Which strain along [010] under uniaxial stress gives Rb2Se3 (Cmc2_1) a minimum direct gap of 0.900 eV within 0.004 eV? Calculations with RPBE in GPAW 26.7.0 answer this. Structure relaxation had been done beforehand with PBEsol. No settings other than -2.25, -1.5, -0.75 and 0 % can be run.

A first calculation at 0 % returns 0.953 eV. Since the first run, at the extreme setting, came out too high, the search can only move in one direction. -0.75 % comes next and gives 0.926 eV. A straight line through the two latest results crosses the target at roughly -1.47 %. With -1.5 % as the nearest available setting, the run gives 0.898 eV. With the result this close to 0.900 eV, within the tolerance, no further runs are needed. The search took three runs.